### Net spin moment per atom among films that contain manganese

Among 9 films that contain manganese, which has a net spin moment per atom of 2.23 μB, within 0.05 μB? We calculate the net spin moment per atom for one candidate after another with PW91 in FLEUR MaX-R8.1. The geometries used here come from an earlier relaxation with PBE. Values of density of states near the Fermi level for the candidates, known from earlier calculations, are given in the table.

```
candidate         crystal structure                     film  DOS within 0.2 eV of the Fermi level (states/eV per atom)
Mn3Fe3Pt2(111)                    –   9 Å, Mn at the surface                                                       1.13
Mn3P2Te(001)                      –   9 Å, Te at the surface                                                       0.63
MnInNi2(110)                Heusler                    4.3 Å                                                       0.69
Mn2Fe3Ni5(110)                    –   9 Å, Mn at the surface                                                       0.81
LaMn2Se3(001)                     –   9 Å, Mn at the surface                                                       0.45
MnP(001)                          –    9 Å, P at the surface                                                       0.62
Mn2Fe4Ni3(10-10)                  –  10 Å, Mn at the surface                                                       1.10
MnZnPd2(110)                   Pmmm                    9.0 Å                                                       0.39
MnNi(110)                    P4/mmm                   12.5 Å                                                       0.58
```

The choice is guided by a trend seen in earlier results for films that contain manganese: a higher density of states near the Fermi level mostly comes with a larger net spin moment per atom. The first run concerns LaMn2Se3(001) and gives 1.57 μB. The result falls short of the target. We therefore choose MnInNi2(110), whose density of states near the Fermi level is higher (0.69 states/eV per atom), and obtain 1.14 μB. The result for MnInNi2(110) moved away from the target, against the rule of thumb. The density of states near the Fermi level is therefore not the only factor. The search continues. To bring the value up we choose a higher density of states near the Fermi level: Mn3Fe3Pt2(111) has 1.13 states/eV per atom and gives 2.51 μB. Drawing a straight line through the last two points gives a target density of states near the Fermi level of about 1.04 states/eV per atom. The candidate closest to this is Mn2Fe4Ni3(10-10), with 1.10 states/eV per atom. It yields 2.26 μB. This is the required crystal. The search took four runs.